## A target mean nearest-neighbour distance among crystals that contain arsenic

Here the task is to find, among 11 crystals that contain arsenic, a crystal whose mean nearest-neighbour distance is 2.39 Å, with a tolerance of 0.01 Å. Each candidate is calculated separately with SevenNet-l3i5, running SevenNet 0.13.0. Each candidate comes with a known mean atomic mass, given in this table.

```
candidate           mean atomic mass (u)
In6SbAs2P3 (P-4m2)                 87.79
SrLaPd4As4 (C2/m)                  95.19
Al5GaSbAs5 (Pm)                    58.42
AsTe (rock salt)                  101.26
ZrCuSiAs (P4/nmm)                  64.44
Ga2InAs3 (P6_3mc)                  79.84
In6SbAs3P2 (P31m)                  91.45
Cd4Si3GeAs4P4 (P1)                 64.38
Al2GaSb2As (Cm)                    73.69
Al2Ga3AsP4 (Imm2)                  46.20
Sc2AsPO8 (I-4m2)                   26.98
```

Within crystals that contain arsenic, earlier results point to a trend: the mean atomic mass and the mean nearest-neighbour distance mostly increase together. I choose the next candidate with this in mind.

For ZrCuSiAs, the first candidate, I find 2.61 Å.

That is too high, so I turn to a crystal with a lower mean atomic mass: Al2Ga3AsP4, at 46.20 u. It gives 2.39 Å.

That is within the tolerance, so this is the crystal I was looking for.